We screen 8 crystals of two elements for a minimum direct gap of 1.302 eV, within 0.080 eV, calculating one candidate after another with GLLB-SC in GPAW. Structural relaxation preceded these calculations and was done with r2SCAN.

Each candidate's mean atomic mass is already available, as listed below.

| candidate | structure | mean atomic mass (u) |
|---|---|---|
| SiC | wurtzite | 20.05 |
| HgTe | P3_121 | 164.09 |
| CuBr | zinc blende | 71.72 |
| WO3 | P6/mmm | 57.96 |
| CaC2 | I4/mmm | 21.37 |
| AlSb | zinc blende | 74.37 |
| ZnS | wurtzite | 48.72 |
| ScN | P6_3/mmc | 29.48 |

For crystals of two elements, earlier results show that a higher mean atomic mass mostly goes with a smaller minimum direct gap, and the choice of candidates follows this.

1. The minimum direct gap of SiC, the first candidate, comes out as 5.508 eV.
2. This is too high, so a crystal with a higher mean atomic mass is next: AlSb, at 74.37 u. It gives 2.604 eV.
3. The value is above the target. A candidate with a higher mean atomic mass, HgTe at 164.09 u, gives 1.331 eV.

This is within tolerance of the target, 1.302 eV, so this crystal is the one sought. The search took three runs.